For TaNbO5 (Pmc2_1), the biaxial strain in the (001) plane is varied until the volume per atom comes to 16.93 Å³ within 0.04 Å³. Runs use VASP 6.6.1 with r2SCAN. Runs are possible only at -2.25, -1.5, -0.75 and 0 %.

The first run, at 0 %, gives 17.24 Å³. The value is too high, and stretching a crystal usually gives it more volume. The next setting is therefore −1.5 %, with a result of 16.74 Å³. The last two runs give a linear estimate of about −0.93 %, so the next run is at −0.75 %, the nearest available setting. It gives 16.96 Å³. The tolerance is met, which completes the search after three runs.